Which of 9 crystals that contain tin has a Young's modulus of 67.7 GPa, within 3.0 GPa? We calculated the Young's modulus for one candidate at a time with PET-OMat-S in UPET.

For each candidate, the formation energy from earlier calculations is as follows:

| candidate | formation energy (eV/atom) |
|---|---|
| Mn3Ru3Sn2 (P4mm) | 0.14 |
| Cd2SnS3 (P-3m1) | −0.47 |
| La2ZnCu2Sn (Pc) | −0.39 |
| K2SnI6 (P2_1/c) | −0.99 |
| Fe3Co4Ni2Sn3 (P-3m1) | −0.02 |
| CuSn4 (Ccce) | 0.01 |
| GeSnPb (Imm2) | 0.17 |
| Cs2SnPbI6 (Pmn2_1) | −1.13 |
| Si4Ge6SnPb (Cm) | 0.10 |

Among earlier results for crystals that contain tin, those with a higher formation energy mostly have a higher Young's modulus, which guides the choice here. The first candidate is La2ZnCu2Sn, with a Young's modulus of 51.7 GPa. The value is too low, so the next candidate, Fe3Co4Ni2Sn3, has a higher formation energy (−0.02 eV/atom). It yields 67.5 GPa. This meets the target of 67.7 GPa, so it is the crystal in question.